For 10 crystals of space group R-3m, the question is which one has a maximum zone-centre phonon frequency without LO shift of 2010.31 cm⁻¹ within 20.00 cm⁻¹. Runs use PET-MAD-S 1.6 with UPET, one crystal at a time. Earlier calculations provide the mean nearest-neighbour distance for all candidates, as shown here.

| candidate | mean nearest-neighbour distance (Å) |
|---|---|
| ScHfN2 | 2.25 |
| Mg4AlSb | 2.80 |
| Pb5Te2S3 | 3.06 |
| GeSnS2 | 2.78 |
| V2GaC | 2.19 |
| Ca3MgC4N8 | 1.51 |
| ScZrN2 | 2.27 |
| ScTiN2 | 2.16 |
| PtSnO2 | 2.07 |
| KTe2Se6 | 2.72 |

The candidates are crystals of space group R-3m. Earlier results for crystals of space group R-3m indicate that a larger mean nearest-neighbour distance mostly comes with a lower maximum zone-centre phonon frequency without LO shift, and this guides which candidate is tried. Starting with ScHfN2, the calculated maximum zone-centre phonon frequency without LO shift is 575.60 cm⁻¹. Too low: the search moves to a smaller mean nearest-neighbour distance, choosing Ca3MgC4N8 (1.51 Å). The result is 2006.95 cm⁻¹. This crystal is the one that was looked for. No further candidates are checked.